Using GPAW with PBEsol, we search for the thickness of a film with (11-20) faces that gives NiGe (R-3m) a surface energy of 1.03 J/m², accepting any result within 0.01 J/m² of this value. The setup permits computations at 5.6, 7, 8.4 and 9.8 Å, and no further settings are included in the series.

We begin at 9.8 Å, where the calculation yields 0.96 J/m².

The extreme setting used in the first run produced a value that was too low, which leaves only one side of the range open. The run with 7 Å follows and gives 1.03 J/m².

With this value inside the tolerance, the search is complete after two runs.